At which share of Se replaced by Te does WMoSe4 (single layer) reach a lattice parameter b of 6.042 Å, within 0.020 Å? MACE-MPA-0+D3(BJ) calculations in MACE 0.3.16 answer this. Runs can be made at 0, 25, 50, 75 and 100 % only.

First, at 100 %, the result is 6.108 Å.

With the extreme setting the value is too high, which leaves settings on one side only. 50 % comes next and gives 5.902 Å.

A straight line through the last two runs reaches the target near 84 %. The nearest available setting, 75 %, gives 6.047 Å.

The answer is 75 %, where the value is 6.047 Å, found in three runs.

Here are the runs in the order they were carried out.

```
share replaced (%)  b (Å)
100                 6.108
50                  5.902
75                  6.047
```